## How the share of Sr replaced by Pb can bring Sr3MgNb2O9 (P-3m1) to a wanted volume per atom

At which share of Sr replaced by Pb does the volume per atom of Sr3MgNb2O9 (P-3m1) come to 12.81 Å³, within 0.01 Å³? This question is answered here with r2SCAN+rVV10 calculations in the unnamed plane-wave code. Only the settings 0, 33.3, 66.7 and 100 % were available for the runs.

A first run was made at 100 % and gave 12.95 Å³.

Run one used an end setting and came out too high. That leaves settings on one side only. Next is 33.3 %, which gives 12.81 Å³.

As this falls within the allowed deviation from 12.81 Å³, the search stopped here, having taken two runs in total.